Goal: find the pressure that brings the Fermi velocity of MgGaAgPt (F-43m) to 10.75 ×10⁵ m/s, give or take 0.02 ×10⁵ m/s. Method: revPBE, code: FLEUR. Before these calculations, all structures had been relaxed with PBEsol. The setup allows runs at 0, 2, 4 and 8 GPa and at nothing in between.

At 2 GPa the result is 10.62 ×10⁵ m/s.

Too low, but one point says nothing about the direction. A second run at 0 GPa gives 10.49 ×10⁵ m/s.

Fitting a straight line to the last two runs gives an estimate of about 4.0 GPa. We take 4 GPa, as close as we can get, and obtain 10.75 ×10⁵ m/s.

The result lies within the tolerance, and we stop the search at this point.

To keep the record complete, every run described above appears in the table below, earliest first.

```
pressure (GPa)  mean Fermi velocity (×10⁵ m/s)
2                                        10.62
0                                        10.49
4                                        10.75
```